At what share of Si replaced by Ge does the band gap of SiO2 (P4_32_12) come to 4.70 eV, give or take 0.10 eV? This search answers the question with PBEsol calculations run in the unnamed code. Runs are available at 0, 25, 50, 75 and 100 % and at no other settings.

A first calculation at 50 % returns 4.33 eV. The value lies below the target. One point does not show the direction of change, so we try 0 % next and get 5.57 eV.

From the last two results, a linear estimate places the target at roughly 35 %. The run at 25 %, the nearest available setting, yields 4.76 eV. This is within the tolerance, so the search is complete.